At which share of K replaced by Na does the reflectance at 589 nm of KHS (Pmc2_1) reach 4.25 %, within 0.06 %? This was determined by PBEsol (shifted to the G0W0@HSE06 gap) calculations in VASP. Results can be obtained at 0, 25, 75 and 100 %, but not at intermediate or further settings.

The first run, at 75 %, gives 4.85 %.

The value is too high. To establish which way to move, a further run is made at 25 %, with the result 4.28 %.

The tolerance is satisfied with this run, which concludes the search after two runs.